### A search of crystals of space group P3m1 for a given minimum direct gap

The target is a minimum direct gap of 1.27 eV, within 0.10 eV, among 10 crystals of space group P3m1. Calculations with PBEsol in Quantum ESPRESSO were done for one candidate at a time.

Values of the formation energy from earlier calculations are available for all the candidates and are listed in the table.

| candidate | formation energy (eV/atom) |
|---|---|
| KLiS2 | -0.83 |
| Al2Ga3InP6 | -0.41 |
| AlB3P2N2 | -0.57 |
| LiAlO2 | -2.52 |
| LaYIn2O6 | -2.49 |
| CsTiTlF6 | -3.02 |
| CaZn3S4 | -1.02 |
| Zn2BeS3 | -0.88 |
| TiSi3O8 | -2.89 |
| Si3GeO8 | -2.51 |

For crystals of space group P3m1, earlier results suggest that a higher formation energy usually goes with a smaller minimum direct gap. This trend helped to decide which candidate to try next.

First, AlB3P2N2 was calculated, and the result is 0.94 eV.

The result falls short of the target, so KLiS2 was chosen for its lower formation energy (-0.83 eV/atom). It gives 1.34 eV.

This lies close enough to the target of 1.27 eV, so the search ended with this crystal after two runs.